Which of these 15 films with (001) faces has a minimum direct gap of 2.46 eV, within 0.20 eV? To answer that, the candidates were calculated one at a time with HSE06 in the unnamed code.

From earlier calculations, the mean nearest-neighbour distance of each candidate is already known:

```
candidate,crystal structure,film,mean nearest-neighbour distance (Å)
LaAs2(001),P2_1/c,5.1 Å,2.656
AlSiP3(001),Pnma,6.1 Å,2.263
TaGaO4(001),P2/c,9.9 Å,1.889
GeN2(001),Pa-3,11.7 Å,1.615
NbGaO4(001),P2/c,12.4 Å,1.888
ZnGeO3(001),Pnma,10.0 Å,1.894
BaTiS4(001),C2/c,11.1 Å,2.308
SrGeF6(001),Fm-3m,12.6 Å,1.867
GaBiO3(001),Pcca,9.9 Å,1.886
Li2O(001),Pnma,5.8 Å,1.846
Ba2SrS3(001),Immm,13.2 Å,3.033
BaMoO4(001),I4_1/a,12.6 Å,1.921
Sr2NF(001),Fd-3m,13.2 Å,2.558
Sr3SiO(001),Pnma,3.5 Å,2.569
Ag2SeO4(001),Fddd,15.7 Å,1.851
```

Earlier results for films with (001) faces show that those with a larger mean nearest-neighbour distance mostly have a smaller minimum direct gap. That gives a sensible way to choose which candidate to try.

Starting with GeN2(001), the calculated minimum direct gap is 2.93 eV. Too high, so the next choice is a crystal whose mean nearest-neighbour distance is larger. That is Li2O(001), at 1.846 Å, and it comes out at 3.59 eV. Against expectation, the result for Li2O(001) is further from the target. The mean nearest-neighbour distance is evidently not the whole story, so the search continues. We're above the target, so we pick BaMoO4(001), whose mean nearest-neighbour distance of 1.921 Å is larger. That gives 5.61 eV. The rule of thumb did not hold for BaMoO4(001), whose value moved away from the target. The mean nearest-neighbour distance is only part of the picture, and the search goes on. As the value lies above the target, the search continued with Sr3SiO(001), which has a larger mean nearest-neighbour distance of 2.569 Å and gives 0.44 eV. A straight line through the last two results puts the target at a mean nearest-neighbour distance of about 2.316 Å. Of the crystals left, BaTiS4(001) comes nearest (2.308 Å), and it gives 2.43 eV. That is close enough to 2.46 eV, so the search stops with this crystal.